To find which of 10 films with (110) faces that contain cobalt has a net spin moment per atom of 1.19 μB within 0.07 μB, we run PBE calculations in GPAW 26.7.0, one candidate at a time. Before these calculations, all structures were relaxed with PBEsol.

The table below summarizes what earlier calculations give for the density of states near the Fermi level of each candidate.

| candidate | crystal structure | film | DOS within 0.2 eV of the Fermi level (states/eV per atom) |
|---|---|---|---|
| FeCo2Pt(110) | Pmmm | 4.2 Å | 1.015 |
| CoPt(110) | P4/mmm | 9.4 Å | 1.322 |
| MnBe2Co(110) | Heusler | 3.7 Å | 0.615 |
| Co3Ni2Si10(110) | – | 10 Å, Ni at the surface | 0.452 |
| FeCo3(110) | Pmmm | 8.0 Å | 1.056 |
| InFeCo2(110) | Heusler | 4.2 Å | 1.115 |
| Al2CoCu(110) | – | 10 Å, Al at the surface | 0.478 |
| CoCuAg2(110) | P4mm | 3.8 Å | 0.586 |
| AlFeCo2(110) | Heusler | 8.0 Å | 0.679 |
| Co(110) | fcc | 3.7 Å | 1.501 |

For films with (110) faces that contain cobalt, a higher density of states near the Fermi level has mostly gone along with a larger net spin moment per atom in earlier results. That trend guides which candidate to try. Our first calculation, for InFeCo2(110), yields 1.36 μB. The last result is too high, which points to a crystal with a lower density of states near the Fermi level. For FeCo3(110), with 1.056 states/eV per atom, we get 1.86 μB. Contrary to expectation, FeCo3(110) takes us further from the target. The density of states near the Fermi level is evidently not the whole story, and the search continues. With the result above the target, we try AlFeCo2(110), whose density of states near the Fermi level of 0.679 states/eV per atom is lower. Its result is 1.18 μB. This crystal fits the target of 1.19 μB, which ends the search.